At which biaxial strain in the (0001) plane does the density of Si3SnC4 (P3m1) reach 4.701 g/cm³, within 0.020 g/cm³? Calculations with PET-OMAD-S in UPET 0.3.1 answer this question. Runs are restricted to -3, -1.5, 0, +1.5 and +3 %, and no intermediate settings can be computed.

With the first setting, 0 %, the value is 4.463 g/cm³. It is known that stretching a crystal usually lowers its density. As the current value is too low, the next setting is -1.5 %, and it gives 4.581 g/cm³. From a linear estimate through the last two runs, the target lies at about -3.0 %. The closest setting, -3 %, gives 4.701 g/cm³. The target of 4.701 g/cm³ is met within the tolerance, and no further runs are needed.